**Worked exercise: finding the pressure that gives ScSb3Te3Se3 (Cm) a chosen lattice parameter c**

We want the pressure at which ScSb3Te3Se3 (Cm) has a lattice parameter c of 10.5638 Å. A deviation of up to 0.0600 Å is acceptable. The calculations use PBE in VASP. Only the settings 0, 1, 2 and 3 GPa are available for the calculations.

A first calculation at 0 GPa yields 11.2392 Å.

We have a value that is too high. It is known that pressure usually shortens the lattice parameters. That points the search toward 2 GPa. With 2 GPa we obtain 10.2382 Å.

The linear estimate is 1.3 GPa. Of the available settings, 1 GPa is nearest. It yields 10.5555 Å.

This lies within the tolerance, so we are done.